Which biaxial strain in the (0001) plane gives MgZnNF (P-6m2) a mean nearest-neighbour distance of 2.03 Å? The tolerance is 0.01 Å. Runs with PBEsol in VASP 6.6.1 settle this. Only the settings -3, -2, -1 and 0 % are available for runs.

The first run, at -2 %, gives 1.99 Å.

It is known that stretching a crystal usually moves its atoms apart. The value reached so far is too low. The next run therefore uses -1 %. Its result is 2.01 Å.

A straight line through the last two runs reaches the target at about 0.0 %. The nearest available setting is 0 %. It gives 2.03 Å.

The result matches the target of 2.03 Å within the tolerance. The search stops after three runs.